Among 13 crystals that contain palladium, which one has a density of 5.945 g/cm³? The tolerance is 0.200 g/cm³. Candidates are calculated one after another with PBEsol in VASP.

Each candidate's mean atomic mass is already known. The table below shows these values.

```
candidate	structure	mean atomic mass (u)
CoPdTe2Se2	P2/m	96.4
MnNi6Pd5	P4/mmm	78.3
ZrTiPdSi3	Amm2	55.0
LiGa2Pd	Heusler	63.2
PdPtTeSe	Pmm2	127.0
HfTiZn2Cd2Pd2	Pmm2	99.3
PdSe2	CdI2 type	88.1
LiCdPdSn	F-43m	86.1
HfAlPd2	I4/mmm	104.6
Pd2Pt3	C2/m	159.6
Ag2PdSn	Pm	110.2
SrPdO2	P4/mmm	56.5
Sr2ZnPdO4	P4/mmm	51.4
```

For crystals that contain palladium, earlier results link the mean atomic mass and the density. Where the mean atomic mass is higher, the density is mostly higher. This guides the selection.

Candidate one is HfTiZn2Cd2Pd2. Its calculated density is 9.929 g/cm³.

Too high, so we move to a lower mean atomic mass. The candidate is LiGa2Pd, at 63.2 u. The calculation yields 7.455 g/cm³.

This is too high. A crystal with a lower mean atomic mass is next: Sr2ZnPdO4, with 51.4 u. It gives 5.005 g/cm³.

The target is estimated at a mean atomic mass of about 55.9 u by a straight line through the last two points, and SrPdO2, with 56.5 u, is the closest remaining choice. It gives 6.777 g/cm³.

The result exceeds the target. So we choose ZrTiPdSi3, whose mean atomic mass is lower at 55.0 u. Its result is 5.832 g/cm³.

This crystal meets the requirement. The search ends after five runs.